Progress on a search of crystals of three elements by formation energy

Among 12 crystals of three elements, we want one with a formation energy of -0.413 eV/atom, accepting a deviation of up to 0.090 eV/atom. The candidates are run one by one with r2SCAN+rVV10 in the unnamed code.

We start from the mean nearest-neighbour distance of each candidate, which earlier calculations provide:

```
candidate,structure,mean nearest-neighbour distance (Å)
HgPbSe2,P3m1,2.7241
AlGa3O6,R3,1.8974
LaNiBi,half-Heusler,2.8889
SrGeF6,Fm-3m,1.8713
MnCo5Pt2,I4/mmm,2.6016
LiGaS2,I-42d,2.3113
Be4Te3O,P-43m,2.0390
ZrNi6Si4,P-6m2,2.2983
Ti2AlN,P6_3/mmc,2.2594
NiPtSi2,Pmc2_1,2.3123
GeSO,P4/nmm,2.2386
ZnSnSe2,P-6m2,2.5439
```

We let earlier results guide the search. For crystals of three elements, those with a larger mean nearest-neighbour distance have mostly shown a higher formation energy. The search begins with Be4Te3O, with a formation energy of -0.671 eV/atom. Since the value is too low, we picked GeSO, which has a larger mean nearest-neighbour distance of 2.2386 Å. The result is -0.420 eV/atom. This is within the tolerance, so this crystal is the one sought.